**Which of the crystals that contain indium has the wanted shear modulus**

The task is to find, among 13 crystals that contain indium, one whose shear modulus equals 45.4 GPa within 4.0 GPa. Calculations with PET-OMat-S+D3(BJ) in UPET 0.3.1 are done one candidate at a time. We begin with known results. Earlier calculations provide the formation energy of each candidate, as listed below.

<table>
<tr><th>candidate</th><th>formation energy (eV/atom)</th></tr>
<tr><td>GaIn7S8 (Cm)</td><td>-0.6083</td></tr>
<tr><td>Al2InSb2As (Cm)</td><td>-0.1235</td></tr>
<tr><td>Sc2Al2InN5 (R-3m)</td><td>-1.3084</td></tr>
<tr><td>Ga3In2P5 (R3m)</td><td>-0.2839</td></tr>
<tr><td>Al2GaIn3Se3S3 (Cm)</td><td>-0.6093</td></tr>
<tr><td>Ga4InAs4P (I-4)</td><td>-0.2759</td></tr>
<tr><td>Sc3In2N5 (I4/mmm)</td><td>-1.1842</td></tr>
<tr><td>ScAl4Ga2InP8 (Pm)</td><td>-0.5008</td></tr>
<tr><td>Ga4In4Se5S3 (P3m1)</td><td>-0.5399</td></tr>
<tr><td>ScInN2 (P-4m2)</td><td>-0.8905</td></tr>
<tr><td>AlIn3Sb2P2 (Amm2)</td><td>-0.1001</td></tr>
<tr><td>Ga2In2SbP3 (Cmm2)</td><td>-0.1702</td></tr>
<tr><td>Y2ScInN4 (C2/m)</td><td>-1.4414</td></tr>
</table>

We draw on earlier results for crystals that contain indium. In these, a higher formation energy usually comes with a lower shear modulus. The search is guided accordingly. We begin with Y2ScInN4. The result is 106.1 GPa. The result lies above the target. We therefore turn to a crystal with a higher formation energy: ScInN2, at -0.8905 eV/atom. Its value is 44.4 GPa. This is the crystal we were looking for.